Goal: among 14 crystals that contain selenium, find one whose minimum direct gap is 1.1 eV within 0.1 eV. Calculations use HSE06 in VASP 6.6.1, one crystal at a time. Before the calculations, the structures were relaxed with PBE+D3(BJ).

For all candidates, the mean atomic mass is known in advance:

```
candidate   structure  mean atomic mass (u)
HfSe2            Pa-3                112.14
SeF4       P2_12_12_1                 30.99
In4TeSeS2        P3m1                 91.25
Sn4Se3S5           Cm                 72.67
ZrHfSe3S         P3m1                 89.78
InSe            P-6m2                 96.90
HfSnSe4         P-3m1                102.18
W2Mo2Se7S          Pm                 95.37
ScAuSeS          P3m1                 88.24
Mo2SeS3        Pmn2_1                 61.18
GaIn3Se4           Pm                 91.26
SbAsTe2Se          Cm                106.17
As2Te2Se          R3m                 96.80
W3Se2S4            Cm                 93.08
```

We use a trend from earlier results for crystals that contain selenium: where the mean atomic mass is higher, the minimum direct gap is mostly smaller.

The search begins with HfSe2. The result is 0.8 eV.

Too low. Next is SbAsTe2Se, whose mean atomic mass is lower, at 106.17 u. The result is 0.2 eV.

For SbAsTe2Se, the value moved away from the target. The mean atomic mass does not explain everything, so we keep searching. Since the result is too low, the next candidate has a lower mean atomic mass: GaIn3Se4, at 91.26 u, giving 1.1 eV.

The result meets the target of 1.1 eV, so this is our crystal.